We seek the strain along [110] under uniaxial stress at which the volume per atom of CaO (rock salt) equals 14.12 Å³ to within 0.02 Å³. The calculations use TM as implemented in VASP 6.6.1. Runs are limited to -2.4, -1.2, 0, +1.2 and +2.4 %, and no intermediate settings are available.

We begin at +1.2 %, which gives 14.02 Å³. Physically, stretching a crystal usually gives it more volume. As the value so far is too low, the next run was made with +2.4 %, which yields 14.11 Å³. This lies within the tolerance, and the search is complete after two runs in total.